### Results of the formation energy search over crystals of space group Cm

Among 12 crystals of space group Cm, I looked for one with a formation energy of -2.1155 eV/atom, within 0.0800 eV/atom, calculating one at a time with SevenNet-l3i5 in SevenNet 0.13.0. Earlier calculations already give the mean nearest-neighbour distance of every candidate, listed below.

| candidate | mean nearest-neighbour distance (Å) |
|---|---|
| Co4SiGe3 | 2.376 |
| Ta2Nb4O15 | 1.947 |
| In3Sb2As | 2.764 |
| Al5CuIr | 2.585 |
| Si5Ge6Sn | 2.439 |
| GdGa2InO6 | 1.972 |
| Ge9Sn2C | 2.346 |
| MgZn6CdO8 | 2.011 |
| Mg4GeSnSe4O4 | 2.076 |
| Mg3Pb3Se2S4 | 2.737 |
| GaAlAs2 | 2.487 |
| Ti7NiSi8 | 2.453 |

The guide here was a trend from earlier results for crystals of space group Cm, in which a larger mean nearest-neighbour distance mostly comes with a higher formation energy. The first candidate was Al5CuIr, and its formation energy came out as -0.4246 eV/atom. To bring the value down, I chose MgZn6CdO8, with a smaller mean nearest-neighbour distance of 2.011 Å, and it gave -1.5211 eV/atom. The value was above the target. Going to a smaller mean nearest-neighbour distance meant Ta2Nb4O15, at 1.947 Å, which gave -2.5850 eV/atom. A straight line through the last two results puts the target at a mean nearest-neighbour distance of about 1.975 Å. Of the candidates left, GdGa2InO6 comes nearest (1.972 Å), and it gave -2.0754 eV/atom. That matches the target of -2.1155 eV/atom, so the search among the crystals ended here after four runs.